We seek the strain along [001] under uniaxial stress at which SnO2 (rutile) has a uniaxial stress of -2.990 GPa, within 0.300 GPa. The calculations use PBEsol in VASP. The available settings are -1, -0.5, +0.5 and +1 %. No others can be used.

At +0.5 %, the first run yields 1.469 GPa. The value so far is too high. We know that more stretching needs more tensile stress. The next setting is therefore -0.5 %. It gives -1.512 GPa.

A linear estimate puts the target at about -1.00 %. The closest setting we can use is -1 %. This yields -3.068 GPa. This is close enough. The search is complete after three runs.